This search looks for the biaxial strain in the (001) plane that gives WMoO6 (P4mm) a volume per atom of 14.178 Å³, allowing 0.010 Å³. All runs are done in UPET 0.3.1 with PET-OMat-S. The settings at which a run can be performed are -2.4, -1.6, -0.8 and 0 %, and no intermediate values are available.

At -1.6 %, the first calculation yields 14.094 Å³. The current value is too low. Since stretching a crystal usually gives it more volume, the next run moves to 0 %, which gives 14.300 Å³. A straight line through the last two runs reaches the target at about -0.95 %. The nearest available setting is -0.8 %, which gives 14.185 Å³. That lies within the tolerance, so no further run is needed. Total: three runs.